# Finding the biaxial strain in the (001) plane that brings ZnBeTe2 (P-4m2) to a chosen in-plane stress

We look for the biaxial strain in the (001) plane that brings the in-plane stress of ZnBeTe2 (P-4m2) to -0.99 GPa, within 0.10 GPa, using PBEsol calculations in VASP. We can compute the crystal only at -1.5, -0.75, +0.75 and +1.5 %.

We start at +0.75 % and obtain 0.60 GPa. The current value is too high. It is known that more stretching needs more tensile stress, so the search shifts to -1.5 % and finds -1.34 GPa. A straight line through the last two runs reaches the target at about -1.09 %. The nearest available setting is -0.75 %, and it gives -0.65 GPa. No setting meets the target. The neighbours -1.5 % and -0.75 % bracket -0.99 GPa, but both miss it by more than the tolerance allows. Of the two, -0.75 % comes closest with -0.65 GPa, and a straight line between them crosses the target near -1.12 %.